# Biaxial strain in the (001) plane as a control on the volume per atom of SiGe5N8 (Pm)

Calculations with PBE in CP2K are used to determine the biaxial strain in the (001) plane at which SiGe5N8 (Pm) has a volume per atom of 12.625 Å³, to within 0.020 Å³. Calculations are available only at the following settings: 0, +1, +2 and +3 %.

The first run, at +3 %, gives 12.925 Å³. The current value is too high, and the physics offers a clear guide here: stretching a crystal usually gives it more volume. Following this, the search turns to +1 %, where the value is 12.615 Å³. With the result now inside the tolerance, the search ends. It required two runs in all. Between the calculated points, exactly 12.625 Å³ corresponds to roughly +1.06 %.